This entry records the search for the pressure at which the lattice parameter a of ZnAlAuO4 (R3m) reaches 3.2625 Å, within 0.0070 Å. Each run is a PBEsol calculation performed in VASP. Calculations are available only at the following settings: 0, 4, 8 and 16 GPa.

Starting at 0 GPa, the value obtained is 3.3204 Å. So far the result is too high. It is known that pressure usually shortens the lattice parameters. The search therefore moves to 8 GPa, which yields 3.2786 Å. Although the last step brought the value closer to the target, it was insufficient, and a run at 16 GPa, further along, follows. It yields 3.2431 Å. The search ends without a setting that satisfies the tolerance. The results for 8 GPa and 16 GPa, which are adjacent among the available settings, bracket the target of 3.2625 Å, yet both fall outside the tolerance. The nearest result is 3.2786 Å, at 8 GPa. A straight line between the two points meets the target at approximately 11.6 GPa.